**The formation energy across crystals that contain zirconium: a search for a set value**

The task is to find which of 11 crystals that contain zirconium has a formation energy of -3.55 eV/atom, within 0.10 eV/atom. The formation energy is calculated for one candidate at a time with r2SCAN in the unnamed plane-wave code. The table below gives the known mean atomic mass of every candidate.

| candidate | mean atomic mass (u) |
|---|---|
| ZrTa2C3 (P2_1/m) | 82 |
| Zr4CN3 (Pm-3m) | 52 |
| ZrTiO4 (Pmma) | 34 |
| Zr2HfNb2N5 (R3m) | 62 |
| Zr2PdSb3 (P-4m2) | 109 |
| Zr2AlSi2 (Immm) | 53 |
| ZrTiSi2 (Pmc2_1) | 49 |
| Sr2ZrPbO6 (Fm-3m) | 57 |
| Zr2WMoSi4Ge4 (Pmc2_1) | 72 |
| Ba2SrZr3O9 (Cmmm) | 52 |
| ZrTaC2 (P-3m1) | 74 |

Earlier results for crystals that contain zirconium show that those with a higher mean atomic mass mostly have a higher formation energy. This guides the choice of candidates.

1. Starting with Zr4CN3, the calculated formation energy is -1.76 eV/atom.
2. As the result lies above the target, ZrTiO4 is chosen next for its lower mean atomic mass of 34 u. It yields -3.49 eV/atom.

This lies within the tolerance, which identifies this crystal as the one sought.